The aim is to find the pressure at which the density of BaO (rock salt) reaches 6.305 g/cm³, within 0.030 g/cm³. This is determined by calculations with AFQMC in the unnamed code with VASP 6.6.1. The setting can take only the values 0, 2, 4 and 8 GPa, and no others are available for calculation.

Starting at 0 GPa, the calculation gives 6.006 g/cm³.

At this stage the result was too low. It is known that pressure raises the density. Accordingly, the search moved to 2 GPa, where the calculated value was 6.160 g/cm³.

A straight line through the last two runs reaches the target at about 3.9 GPa. The nearest available setting, 4 GPa, gives 6.290 g/cm³.

This satisfies the tolerance. In total the search comprised three runs.

All calculations described above are summarized below in chronological order.

```json
[
  {"pressure (GPa)": 0, "density (g/cm³)": 6.006},
  {"pressure (GPa)": 2, "density (g/cm³)": 6.160},
  {"pressure (GPa)": 4, "density (g/cm³)": 6.290}
]
```